PBEsol calculations in the unnamed plane-wave code are used to find the strain along [001] under uniaxial stress that gives Sr2ZrTiO6 (I4/m) a volume per atom of 12.762 Å³. A result within 0.005 Å³ counts as a match. No setting other than -1, -0.5, 0, +0.5 and +1 % is open for a run.

The first run, at -1 %, gives 12.658 Å³. A value that is too low calls for a change of setting. It is known that stretching a crystal usually gives it more volume. This points to 0 %. With 0 %, the value is 12.711 Å³.

The next setting comes from a straight line through the last two runs, which gives about +0.96 %. The nearest available choice is +1 %. The run there gives 12.764 Å³. This is within the tolerance of the target. The search ends.